## Screening the band gap of crystals that contain hydrogen

The search covers 9 crystals that contain hydrogen, looking for a band gap of 7.21 eV with a tolerance of 0.20 eV. Each candidate is calculated separately with r2SCAN+D3(BJ) in GPAW 26.7.0. Geometries come from a separate, earlier relaxation with PBEsol. The search can draw on the mean atomic mass, which is known for every candidate:

```
candidate,structure,mean atomic mass (u)
RbInH4,I-4m2,34
Li2HClO,Pnma,13
BaAlGeH,P3m1,59
BaAlSiH,P3m1,48
RbAlH4,I-4m2,19
Cs2HF,R-3m,71
Ba3Al3SiGe2H3,R3,56
Ba3Al3Si2GeH3,R3,52
NaBH4,Cmcm,6
```

Among crystals that contain hydrogen, a higher mean atomic mass mostly goes with a smaller band gap, according to earlier results. The search uses this trend to pick the next candidate.

The search opens with Li2HClO, at 5.82 eV. With the result below the target, the search moves to a lower mean atomic mass and takes NaBH4 (6 u), which gives 7.18 eV. With this result the crystal sought is found, and no further candidates are examined.